## Which pressure brings the lattice parameter c of WSe2 (P6_3/mmc) to a set value?

We look for the pressure that brings the lattice parameter c of WSe2 (P6_3/mmc) to 12.39 Å, with a tolerance of 0.04 Å. Each run uses rev-vdW-DF2 in Quantum ESPRESSO 7.5. For this task, you pick your runs from 0, 2, 4 and 6 GPa and from nothing else.

Run one uses 0 GPa and returns 13.11 Å.

So far the result is too high. We know that pressure usually shortens the lattice parameters. This tells us which side to search, and the next run uses 4 GPa, which gives 12.53 Å.

The direction is right and the step too small. A run at 6 GPa, further on, gives 12.38 Å.

This lies within the tolerance, so the search stops.